### Searching among crystals of three elements for a target minimum direct gap

The search covers 10 crystals of three elements, looking for a minimum direct gap of 0.86 eV within 0.10 eV. I calculated the minimum direct gap for one candidate at a time, with optB86b-vdW in VASP 6.6.1. The crystal structures themselves had been relaxed beforehand with a different method, r2SCAN. The table below gives the mean atomic mass of each candidate, which was known in advance.

| candidate | mean atomic mass (u) |
|---|---|
| TlAgTe (P4/nmm) | 146.6 |
| Ga2In3P5 (Imm2) | 63.9 |
| Ge2N2O (Cmc2_1) | 37.9 |
| Si3GeO8 (P1) | 23.7 |
| BiVO4 (I4_1/a) | 54.0 |
| In2TeS2 (I4_1md) | 84.3 |
| Si5SnC6 (Cm) | 27.6 |
| CaMoO4 (I4_1/a) | 33.3 |
| HfGeO4 (I4_1/a) | 52.5 |
| HfPbO3 (Amm2) | 86.7 |

Earlier results for crystals of three elements show that those with a higher mean atomic mass mostly have a smaller minimum direct gap. That gives a sensible way to choose which candidate to try. Starting with CaMoO4, the calculated minimum direct gap is 3.41 eV. Too high, so the next choice is a crystal whose mean atomic mass is higher. That is HfPbO3, at 86.7 u, and it comes out at 2.87 eV. The value is too high. Going to a higher mean atomic mass leads to TlAgTe at 146.6 u, which gives 0.88 eV. That is close enough to 0.86 eV, so the search stops with this crystal.